The target is a strain normal to the plane of 2.63 % for YbMg2Bi2 (P-3m1), with a tolerance of 0.30 %, and the setting to be varied is the biaxial strain in the (0001) plane. The calculations are done with SevenNet-0 in SevenNet 0.13.0. It should be kept in mind that the runs are restricted to the settings -2.4, -1.2, +1.2 and +2.4 %.

The initial run is made at +1.2 % and gives -1.20 %. A crystal that is stretched in a plane usually gets thinner across it, as is known from physics. With the current value too low, this fixes the side on which the next setting lies, and -1.2 % was therefore run. Its result was 1.34 %.

Drawing a straight line through the last two runs places the target near -2.4 %. The closest setting that can be used is -2.4 %, and there the result is 2.72 %. This result lies close enough to the target, so no further runs are needed.

The runs discussed so far are summarised in the table below, which keeps the order in which they were performed.

```
strain (%)	normal strain (%)
1.2	-1.20
-1.2	1.34
-2.4	2.72
```